### Finding the biaxial strain in the (001) plane that gives GaIn5Sb4P2 (Cm) the volume per atom I want

The aim is to locate the biaxial strain in the (001) plane for which the volume per atom of GaIn5Sb4P2 (Cm) comes to 32.31 Å³ within 0.09 Å³, using PBE in VASP. The calculations can only be done at -2, -1, 0, +1 and +2 %, not at values in between.

A first calculation at +2 % comes out at 32.81 Å³. The value so far is too high, and since stretching a crystal usually gives it more volume, the next setting to try is 0 %, which gives 31.91 Å³.

From a straight line through the last two runs, the target should be met at around +0.9 %. The closest setting is +1 %, and it gives 32.35 Å³. That is within the tolerance of the target, so the search stops here.